Task: set the share of Se replaced by As so that the lattice parameter c of BiSbTe2Se (R3m) is 30.4056 Å, within 0.0007 Å. Method: PET-MAD-S 1.6+D3(BJ). Program: UPET. Only the settings 0, 7.69, 14.29 and 25 % can be computed.

First run at 25 %. Result: 30.2607 Å. The value from the first run is too low. That run used an extreme setting, so only one direction is left. We take 14.29 % next. The result is 30.3938 Å. The last step went the right way, but not far enough. The next run is at 0 %. It gives 30.4071 Å. Between 0 % and 14.29 % the value crosses the target. A run at 7.69 % follows and gives 30.4036 Å. Settings 0 % and 7.69 % are neighbours. Their results bracket 30.4056 Å, but neither lies within the tolerance. No setting in between is available. Best result: 0 %, with 30.4071 Å. Estimate from a straight line: about 3.3 %.